Here the search runs over crystals, not settings: 12 crystals of space group P3m1, each calculated in turn with SevenNet-0 in SevenNet 0.13.0, until one has an elastic constant C44 of 33 GPa within 2 GPa. We start from the volume per atom values of the candidates, which come from earlier calculations:

```
candidate,volume per atom (Å³)
LuY2ScO6,12.9
Zn2TeSe,26.6
MgZn5Cd2S8,22.0
CoNiPt,12.7
Al2Ga4SbN5,13.8
Mg7HgTe2S6,26.2
ZnCd2HgS4,24.9
TiTaNb2Co8,12.7
InNi2CuBi,17.4
Co2RhMo,13.1
Zn3TeS2,23.2
Cd5HgSe2S4,27.6
```

Earlier results show a rule for crystals of space group P3m1: if the volume per atom is larger, the elastic constant C44 is mostly lower. The choice follows this rule. The first candidate is Zn2TeSe, with an elastic constant C44 of 12 GPa. The result is below the target, so we move to a smaller volume per atom. The crystal MgZn5Cd2S8, at 22.0 Å³, gives 20 GPa. Draw a straight line through the last two results: it reaches the target at a volume per atom of about 14.5 Å³. Among those left, Al2Ga4SbN5 with 13.8 Å³ is nearest. Its result is 13 GPa. Al2Ga4SbN5 does not follow the rule of thumb, since its result is further from the target. So volume per atom is only a rough guide, and the search continues. Since the value is too low, the next candidate has a smaller volume per atom: CoNiPt with 12.7 Å³, giving 68 GPa. A straight line through the last two results puts the target at a volume per atom of about 13.4 Å³. Of the crystals left, Co2RhMo (13.1 Å³) comes nearest, and it gives 33 GPa. So this is the crystal we wanted, found after five runs.